# Crystals that contain hydrogen screened by band gap

HSE06 calculations in VASP, done one candidate at a time, are used to find which of 8 crystals that contain hydrogen has a band gap within 0.1 eV of 6.6 eV. The table gives the known mean atomic mass of every candidate.

| candidate | mean atomic mass (u) |
|---|---|
| NaH (NiAs type) | 12.0 |
| MgH2 (rutile) | 8.8 |
| H4CN2O (P-42_1m) | 7.5 |
| GeH (P-3m1) | 36.8 |
| CsH (rock salt) | 67.0 |
| NaH (P6_3/mmc) | 12.0 |
| CsH (CsCl type) | 67.0 |
| CsH (zinc blende) | 67.0 |

Earlier results for crystals that contain hydrogen show that those with a higher mean atomic mass mostly have a smaller band gap, and we use this to guide the choice.

We start with MgH2, which gives 5.0 eV. Because the last result is too low, the next choice is H4CN2O, a crystal with a lower mean atomic mass (7.5 u). It gives 6.6 eV. This matches the target of 6.6 eV within the tolerance, so this crystal is the one we were looking for, found after two runs.